Which of these 9 crystals of three elements has a formation energy of −0.6811 eV/atom, within 0.0800 eV/atom? We find out by running PBEsol in the unnamed plane-wave code on one candidate at a time.

Here is the mean nearest-neighbour distance for each candidate, taken from earlier calculations.

| candidate | mean nearest-neighbour distance (Å) |
|---|---|
| ZnSnS2 (P-4m2) | 2.451 |
| Zn3CdO4 (P-4m2) | 1.999 |
| Al2PbO4 (Ama2) | 1.837 |
| Al4SbAs3 (P-43m) | 2.496 |
| Mg4CoNi (C222) | 2.614 |
| Si2CO6 (C222) | 1.480 |
| Ga3Sb2As (Imm2) | 2.520 |
| ScInN2 (R-3m) | 2.261 |
| HfTiN2 (R-3m) | 2.169 |

Here the mean nearest-neighbour distance helps us. For crystals of three elements, earlier results show that a larger mean nearest-neighbour distance mostly means a higher formation energy, so we pick candidates accordingly.

We try Mg4CoNi first and find −0.0126 eV/atom.

The result is above the target, so we go for a smaller mean nearest-neighbour distance. With ScInN2, at 2.261 Å, we get −0.9129 eV/atom.

A straight line through the last two results puts the target at a mean nearest-neighbour distance of about 2.352 Å. Of the crystals left, ZnSnS2 comes nearest, at 2.451 Å, and gives −0.3962 eV/atom.

Here the search comes up empty. The rule and the data so far tell us to look for a mean nearest-neighbour distance between 2.261 Å and 2.451 Å. We go through the remaining candidates, and none of them lies there. Of all the results, the value for ScInN2, −0.9129 eV/atom, comes nearest.